# Tuning the mean nearest-neighbour distance of CdS (wurtzite) by biaxial strain in the (0001) plane

The aim was to find the biaxial strain in the (0001) plane at which the mean nearest-neighbour distance of CdS (wurtzite) came to 2.5822 Å, within 0.0010 Å. The runs used PET-OMat-S in UPET 0.3.1. Only a fixed set of settings was available for the simulations: -1.5, -0.75, 0, +0.75 and +1.5 %.

The initial run was made at 0 % and gave 2.5703 Å. With the current value too low, the search drew on a basic fact: stretching a crystal usually moves its atoms apart. Following it, the next run was made at +0.75 % and gave 2.5789 Å. Since the last step had not gone far enough, a run at +1.5 % followed. It gave 2.5822 Å. The value was within the tolerance of the target, which ended the search after three runs.

Each run mentioned above is listed here in the order in which it was done.

| strain (%) | mean nearest-neighbour distance (Å) |
|---|---|
| 0 | 2.5703 |
| 0.75 | 2.5789 |
| 1.5 | 2.5822 |